## Search over strain along [11-20] under uniaxial stress for a given transverse strain of SiC (P3m1)

The aim of this series of runs is to find the strain along [11-20] under uniaxial stress at which the transverse strain of SiC (P3m1) reaches 0.452 %, within 0.050 %. Each run is a PBEsol calculation in the unnamed plane-wave code. Because runs are possible only at -3, -1.5, +1.5 and +3 %, any setting outside this list lies beyond what the data set can address.

At −1.5 %, the starting point, the calculation yields 0.226 %. The result up to here was too low. Given that a crystal that is stretched in one direction usually shrinks across it, the appropriate next setting was −3 %, and it gave 0.446 %. The result falls within the tolerance around the target 0.452 %, which ended the search after two runs.